The aim is to find the strain along [001] under uniaxial stress that brings the volume per atom of Ru12WMo3 (Pmm2) to 13.81 Å³ within 0.01 Å³, using PBEsol calculations performed in VASP. The available runs are restricted to the settings -3, -2, -1 and 0 %.

At -3 %, the first run yields 13.62 Å³.

As the current value is too low and stretching a crystal usually gives it more volume, the search moves to -1 %. The result there is 13.74 Å³.

Drawing a straight line through the two most recent results gives about +0.2 % for the target. The run at 0 %, the nearest available setting, gives 13.81 Å³.

With this result the target of 13.81 Å³ is met within the tolerance, and the search ends.